Among 13 crystals that contain cadmium, the aim was to find one with an effective electron mass of 0.231 mₑ, within 0.030 mₑ. Each candidate was calculated separately with PBE in GPAW 26.7.0. The table below lists the band gap of each candidate, taken from earlier calculations.

```
candidate,band gap (eV)
Mg6ZnCdSe8 (C2/m),0.5
Zn3CdS4 (P3m1),1.5
ZnCd3TeSe3 (R3m),0.5
Zn2Cd3TeSe4 (Cm),0.6
MgZnCd2Te3Se (Pm),0.9
Zn2CdSeS2 (P3m1),0.5
Lu2CdS4 (spinel),1.1
KScCd2F8 (Cm),3.7
Sc4ZnCdO8 (F-43m),3.0
Ba3Nb2CdO9 (P-3m1),3.0
Cd2SnF6 (Cmmm),2.1
Zn2Cd2SeS3 (Pm),0.9
Mg3Cd3TeS5 (P31m),1.6
```

Among crystals that contain cadmium, a larger band gap had mostly come with a larger effective electron mass in earlier results, so this trend was followed when picking candidates.

For the first candidate, Zn2Cd3TeSe4, the effective electron mass was 0.062 mₑ. This was too low, so a crystal with a larger band gap was chosen next: Lu2CdS4, whose band gap was 1.1 eV. It gave 0.217 mₑ. This was the crystal that was being looked for, so the search ended.